The question here is which biaxial strain in the (010) plane gives Sc2SiGeO7 (Cm) a mean nearest-neighbour distance of 1.737 Å, within 0.001 Å. I calculated it with rigid-ion Morse in LAMMPS 22 Jul 2025. Runs are possible at 0, +0.8, +1.6 and +2.4 % and at no other settings.

I started at 0 %, which gives 1.731 Å.

The result so far is too low. Since stretching a crystal usually moves its atoms apart, I moved to +1.6 %, which gives 1.737 Å. This lies within the tolerance, which ends the search after two runs.